Our aim is to tune the strain along [010] under uniaxial stress until the volume per atom of Zn4TeSe3 (Cm) equals 23.92 Å³ within 0.01 Å³, with every step computed using PET-OMAD-S in UPET 0.3.1. In answering it, we can draw only on calculations at 0, +1, +2 and +3 %, the settings at which runs are possible.

Starting at 0 %, we obtain 23.72 Å³. The result up to this point is too low. It is known that stretching a crystal usually gives it more volume, so the setting has to be shifted accordingly, and with +1 % the calculation gives 23.82 Å³. From the last two points, a straight line hits the target at about +2.0 %. Running at +2 %, as close as the settings allow, yields 23.92 Å³. Since this is within the tolerance, no further runs are needed, and the search ends after three runs.